At which biaxial strain in the (001) plane does La8Se3S3N4 (Pm) have a mean nearest-neighbour distance of 2.545 Å? A deviation of up to 0.001 Å is accepted. The search uses PBEsol calculations run in VASP 6.6.1. Only the settings -2.25, -1.5, -0.75 and 0 % are available for runs.

Run 1: 0 %. Result: 2.570 Å.

Status: the value is too high. Known relation: stretching a crystal usually moves its atoms apart. Next setting: -1.5 %. Result: 2.553 Å.

By a straight line through the last two points, the target lies near -2.21 %. -2.25 % is the nearest setting available. It yields 2.545 Å.

This lies within the tolerance. The search ends after three runs.